Search for the share of As replaced by P that yields a target formation energy in AlAsO4 (P3_121)

This search addresses the share of As replaced by P at which AlAsO4 (P3_121) attains a formation energy of -2.621 eV/atom (tolerance 0.030 eV/atom), using MACE at the MACE-MPA-0 level. The accessible settings were limited to 0, 33.3, 66.7 and 100 %, and no intermediate values were considered.

At 0 %, a value of -2.154 eV/atom is obtained.

The value from the first run at an extreme setting was found to be too high, which left settings on one side only. 66.7 % was taken next and gave -2.604 eV/atom. The result falls within the tolerance, and the search was terminated at this point.